Question: which of the 8 films that contain lead has an electron affinity of 2.290 eV, within 0.040 eV? The electron affinity is calculated with HSE06@PBE in GPAW, one candidate at a time. The geometries used here come from a relaxation with rev-vdW-DF2.

For each candidate, the band gap is already available from earlier calculations:

| candidate | film | band gap (eV) |
|---|---|---|
| CdPb2Se3(110) | 13 Å, Cd at the surface | 0.695 |
| Pb2Cl3F(001) | 9 Å, F at the surface | 4.847 |
| PbCl2(001) | 9 Å, Cl at the surface | 4.380 |
| SnPb2Se3(110) | 13 Å, Sn at the surface | 1.284 |
| PbSe(110) | 13 Å, Pb at the surface | 1.369 |
| MgSn2PbS4(110) | 12 Å, Mg at the surface | 1.446 |
| Pb2BrCl3(001) | 9 Å, Br at the surface | 4.067 |
| PbSnS2(110) | 12 Å, Pb at the surface | 1.575 |

Among films that contain lead, a larger band gap has mostly gone with a smaller electron affinity in earlier results. The choice of candidate follows this trend.

1. For SnPb2Se3(110), the first candidate, the electron affinity is 4.013 eV.
2. Since the last result is too high, the next candidate has a larger band gap: Pb2Cl3F(001), at 4.847 eV, giving 2.274 eV.

This crystal is the one sought, and the search ends.